### Setting the band gap of ZrHf3O8 (P1) by adjusting the biaxial strain in the (001) plane

I ask at which biaxial strain in the (001) plane the band gap of ZrHf3O8 (P1) reaches 7.078 eV, within 0.009 eV, and answer this with GLLB-SC calculations in GPAW. All structures were relaxed with PBEsol prior to the calculations reported here. Only the settings 0, +0.5, +1 and +1.5 % could be computed, so the answer has to be chosen from among them.

My first run, at 0 %, gives 7.264 eV. My first result, obtained at one limit of the settings, exceeded the target. With only one direction left to explore, I ran +0.5 % next and obtained 7.212 eV.

The last two runs, joined by a straight line, put the target at roughly +1.79 %. At +1.5 %, the nearest available setting, I find 7.082 eV. The run at +1.5 % gives 7.082 eV and thus meets the target. In total, I needed three runs.